Which biaxial strain in the (001) plane gives Li2HfO3 (C2/m) the required volume per atom

PBEsol calculations in SIESTA locate the biaxial strain in the (001) plane that gives Li2HfO3 (C2/m) a volume per atom of 10.73 Å³, within 0.03 Å³. The available runs cover 0, +1, +2 and +3 % and no settings in between.

We start at +3 % and obtain 11.10 Å³. The current result is too high, and stretching a crystal usually gives it more volume. The search therefore tries +2 % next and obtains 10.92 Å³.

A linear estimate from the last two results points to roughly +0.9 %, so the next run goes to +1 %, the closest available setting, and returns 10.74 Å³. That result meets the tolerance, and the search ends after three runs.